The aim here is to find the biaxial strain in the (0001) plane at which the mean nearest-neighbour distance of Ga2PN (P3m1) reaches 2.0884 Å, within 0.0020 Å. This is done with calculations using PBE in VASP. It should be kept in mind that runs are possible only at -3, -1.5, 0, +1.5 and +3 %.

The value at -3 %, the first setting tried, is 2.0682 Å.

At this stage the value is too low. Since stretching a crystal usually moves its atoms apart, the search moved to 0 %, and the calculation there gave 2.0897 Å. This meets the target of 2.0884 Å within the tolerance, and the search ends.